Task: among 13 crystals that contain tin, identify one whose minimum direct gap is 2.96 eV to within 0.10 eV. The minimum direct gap is obtained with r2SCAN calculations in VASP 6.6.1, one crystal at a time. The geometries used here come from relaxations with PBEsol.

The candidates are listed below with their mean atomic mass, which is known beforehand.

| candidate | mean atomic mass (u) |
|---|---|
| TiSnO4 (Cmmm) | 38.43 |
| SnPb2TeSe2 (Imm2) | 136.44 |
| Si3SnC4 (P3m1) | 31.38 |
| Ge3SnO8 (C2/m) | 38.72 |
| Si2SnO6 (C222) | 30.10 |
| SnO2 (C2/c) | 50.24 |
| SiSn (P3m1) | 73.40 |
| GeSnTeS (R3m) | 87.75 |
| SrTiSnPbO6 (Pmmm) | 55.74 |
| SiSnC2 (R3m) | 42.70 |
| Hf3Sn3N8 (R-3m) | 71.69 |
| SiGeSnN4 (Pm) | 39.35 |
| HfSiSn2O8 (Cmm2) | 47.67 |

In earlier results for crystals that contain tin, the mean atomic mass and minimum direct gap mostly move in opposite directions, a higher mean atomic mass going with a smaller minimum direct gap. This shapes the choice. The calculation for SiSn, taken first, gives 0.76 eV. Below target, so the next candidate has a lower mean atomic mass. This is Si2SnO6, at 30.10 u, giving 3.90 eV. From the last two results, a straight line places the target at about 43.06 u in mean atomic mass. We take SiSnC2 (42.70 u) and obtain 2.52 eV. A straight line through the last two results puts the target at a mean atomic mass of about 38.68 u. Of those left, Ge3SnO8 is nearest (38.72 u) and gives 1.94 eV. Ge3SnO8 does not follow the rule of thumb: its result lies further from the target. Other factors besides the mean atomic mass matter, and we continue. Since the value falls short of the target, we choose a lower mean atomic mass: Si3SnC4 (31.38 u), which gives 2.98 eV. We have found the crystal matching 2.96 eV, after five runs.